The aim is to find the pressure at which the band gap of Li2O (antifluorite) reaches 4.93 eV, to within 0.01 eV. This is answered with PBE calculations in the unnamed code. It should be borne in mind that the workflow permits runs at -2, -1, 0, 1.8, 4.2, 9, 18, 30, 45 and 60 GPa alone.

Run one is made at -1 GPa and gives 4.96 eV. The value is too high. With only one point there is no indication of direction, so a second run follows at 0 GPa, giving 4.98 eV.

On a linear estimate from the two most recent runs, the target lies near -2.5 GPa. A run at -2 GPa, the nearest available setting, gives 4.93 eV. The target is reached to within tolerance, and the search ends.